Question: what biaxial strain in the (001) plane gives Si2GeN4 (Cc) a minimum direct gap of 5.05 eV, within 0.01 eV? The runs below use HSE06@PBE as implemented in GPAW 26.7.0. Structures had been relaxed with PBEsol prior to these runs. The settings I can compute are limited to -2, -1, 0, +1 and +2 %.

At 0 %, the result is 4.95 eV.

The value is below the target. To find the direction, I run a second point at -1 %, which gives 5.05 eV. The value is close enough to 5.05 eV, so I end the search after two runs.